Finding the biaxial strain in the (001) plane that gives AlGaInP3 (Imm2) a chosen density

At which biaxial strain in the (001) plane does the density of AlGaInP3 (Imm2) reach 3.58 g/cm³, to within 0.01 g/cm³? Calculations with GFN1-xTB in tblite are used to find out. Calculations can be run only at the following settings: -2, -1, 0, +1 and +2 %.

A first calculation at 0 % yields 3.64 g/cm³. The current value is too high. It is known that stretching a crystal usually lowers its density, so the appropriate next step is +1 %, for which the value is 3.61 g/cm³. Drawing a straight line through the last two results, we expect the target at about +2.0 %. The nearest setting we can use is +2 %. It gives 3.58 g/cm³. The result falls within the tolerance, so no further runs are needed. In all, three runs were made.